Which of 8 crystals of the NiAs type has a density of 8.4 g/cm³, within 0.3 g/cm³? The density is determined for one candidate at a time with VASP 6.6.1 using optB88-vdW.

Each candidate's mean atomic mass, known from the outset, is collected in the table that follows.

```
candidate  mean atomic mass (u)
TaN                        97.5
NiSb                       90.2
NiS                        45.4
GeTe                      100.1
NiTe                       93.1
NiBi                      133.8
NiSe                       68.8
PtSn                      156.9
```

Since earlier results for crystals of the NiAs type show that those with a higher mean atomic mass mostly have a higher density, the mean atomic mass of each candidate offered a guide to where its density would lie.

1. The first calculation, for NiSe, returns 7.3 g/cm³.
2. As the result falls short of the target, the search turns to a crystal with a higher mean atomic mass, namely NiSb (90.2 u), and obtains 8.4 g/cm³.

This value matches the target of 8.4 g/cm³ within the tolerance, so this crystal is the one sought.